Finding the biaxial strain in the (010) plane that gives Li5BrCl4 (Immm) a chosen mean nearest-neighbour distance

We want the biaxial strain in the (010) plane at which Li5BrCl4 (Immm) has a mean nearest-neighbour distance of 2.5153 Å, within 0.0020 Å. To find it, runs are made with PBEsol in CP2K. Calculations can be run only at the following settings: -1.2, 0, +1.2 and +2.4 %.

At 0 %, the starting point, the result is 2.5365 Å.

So far the result is too high. Given that stretching a crystal usually moves its atoms apart, the setting on the side indicated is −1.2 %, and it yields 2.5155 Å.

The value lies inside the tolerance, so the search finishes with two runs.